### Screening crystals that contain aluminium for a target estimated Vickers hardness

The search looks among 12 crystals that contain aluminium for one with an estimated Vickers hardness of 6.3 GPa, to within 0.3 GPa. Candidates are calculated one after the other with SevenNet-0 in SevenNet. The candidates and their mean nearest-neighbour distance, as found in earlier calculations, are as follows.

```
candidate,mean nearest-neighbour distance (Å)
AlGa3In6P10 (C2),2.4821
Al3AsN2 (P3m1),1.9828
Al5B3N8 (Pm),1.6961
Al4In4P7N (Cm),2.3251
AlGaIn3P5 (C222_1),2.4808
AlGa3In2Sb6 (P3m1),2.7308
AlGaInN3 (P3m1),1.9650
GaAlAs2 (R3m),2.4817
Al3GaIn2P5N (P31m),2.2455
Al4BAs5 (Imm2),2.3310
Al5SbAs2P2 (R3m),2.4338
Al3GaIn2P6 (P31m),2.4092
```

Earlier results for crystals that contain aluminium show that those with a larger mean nearest-neighbour distance mostly have a lower estimated Vickers hardness. This guides the choice of the next candidate.

Starting with Al3GaIn2P6, the estimated Vickers hardness comes out at 4.9 GPa. Since the value is too low, the search turns to a smaller mean nearest-neighbour distance, choosing Al4BAs5 (2.3310 Å). It gives 5.0 GPa. The value falls short of the target. Next is Al3GaIn2P5N, which has a smaller mean nearest-neighbour distance (2.2455 Å), and it gives 4.6 GPa. Contrary to the rule of thumb, Al3GaIn2P5N took the value further from the target. The mean nearest-neighbour distance is evidently not the only factor, and the search goes on. To bring the value up, a crystal with a smaller mean nearest-neighbour distance is chosen: Al3AsN2, at 1.9828 Å. It gives 6.3 GPa. That matches the target of 6.3 GPa, and the search stops with this crystal.